**Selecting among crystals of space group P4/mmm that contain carbon by density of states near the Fermi level**

This search covered 8 crystals of space group P4/mmm that contain carbon and sought a density of states near the Fermi level of 0.476 states/eV per atom, within 0.005 states/eV per atom. Each candidate was calculated individually with SCAN using VASP. For each candidate, the mean nearest-neighbour distance had been obtained in earlier calculations. These values are shown below.

| candidate | mean nearest-neighbour distance (Å) |
|---|---|
| Nb2CN | 2.23 |
| TaWC2 | 2.19 |
| TaRuC2 | 2.19 |
| HfNbCN | 2.24 |
| TaNbC2 | 2.23 |
| TaVC2 | 2.15 |
| TaNbCN | 2.22 |
| TiNbCN | 2.18 |

The selection relied on a trend observed earlier for crystals of space group P4/mmm that contain carbon: where the mean nearest-neighbour distance was larger, the density of states near the Fermi level was mostly lower.

First, 0.317 states/eV per atom was obtained for TaNbC2.

The value lay below the target, and the search moved to a smaller mean nearest-neighbour distance. The candidate TaVC2, with a mean nearest-neighbour distance of 2.15 Å, gave 0.475 states/eV per atom.

This crystal was accordingly the one sought, and no further candidates were examined after two runs.